At which strain along [0001] under uniaxial stress does the density of FeCoPd (P3m1) reach 9.308 g/cm³, within 0.006 g/cm³? You answer this with MACE-MPA-0 calculations in MACE. For this task, you pick your runs from -2, -1, 0 and +1 % and from nothing else.

A first calculation at 0 % gives 9.357 g/cm³.

So far the result is too high. We know that stretching a crystal usually lowers its density. This tells us which side to search, and the next run uses +1 %, which gives 9.312 g/cm³.

This lies within the tolerance, so the search stops.